The net spin moment per atom we want: a search through crystals of four elements

I search 10 crystals of four elements for a net spin moment per atom of 0.39 μB, within 0.05 μB. Each candidate gets its own WC calculation in FLEUR. These values use structures that I first relax with PBEsol. The density of states near the Fermi level of each candidate is known from earlier calculations and appears in the table below.

```
candidate   structure  DOS within 0.2 eV of the Fermi level (states/eV per atom)
TiVCrN3          P3m1                                                        0.5
YGaFe3Bi        P-6m2                                                        0.9
Sr2RuSnO6        I4/m                                                        0.5
MnCoNiPd         Pmm2                                                        0.9
Zr2Ti2CrN5       Immm                                                        0.4
Co3Ni3PtW       P-4m2                                                        1.1
CoNi2PtRu4     P4/mmm                                                        1.4
InFeCuMo         P4mm                                                        0.8
MnFeSO            R3m                                                        0.9
NiPt2RuSi4         Pm                                                        0.4
```

I let earlier results for crystals of four elements guide the choice. In those, the net spin moment per atom is mostly larger where the density of states near the Fermi level is higher.

1. First comes InFeCuMo. Its net spin moment per atom is 0.53 μB.
2. The value is too high. Next is TiVCrN3, with a lower density of states near the Fermi level of 0.5 states/eV per atom, and it gives 0.37 μB.

This meets the target 0.39 μB within the tolerance, and the search ends with this crystal.